To find the pressure at which the elastic constant C33 of ZnCO3 (R-3c) comes to 176.2 GPa within 2.0 GPa, we ran PBEsol calculations in VASP. Runs were only possible at 0, 2.5, 5 and 10 GPa.

Starting at 0 GPa, we obtained 156.0 GPa. After the first run at the end of the range gave too low a value, the only settings left were on one side of it. We ran 2.5 GPa next. The result was 166.7 GPa. The last two runs, joined by a straight line, pointed to about 4.7 GPa. The next run was at 5 GPa, the nearest available setting, and gave 176.6 GPa. The value was within the tolerance, so we stopped after three runs.

The following table lists the runs in the order in which they were done.

```
pressure (GPa)  C33 (GPa)
0                   156.0
2.5                 166.7
5                   176.6
```